# Finding the strain along [0001] under uniaxial stress that gives Sc2InN3 (P-3m1) the mean nearest-neighbour distance we want

We want to find the strain along [0001] under uniaxial stress at which Sc2InN3 (P-3m1) has a mean nearest-neighbour distance of 2.216 Å, give or take 0.001 Å. To get there, we run LDA in GPAW 26.7.0. Keep in mind that the choices are -2, -1, 0, +1 and +2 %. We can't do a run at any other setting.

The first run, at 0 %, gives 2.224 Å.

The value so far is too high, and we know that stretching a crystal usually moves its atoms apart. That points us to -2 %, which gives 2.216 Å. This result meets the target within the tolerance, and with two runs made, we're finished.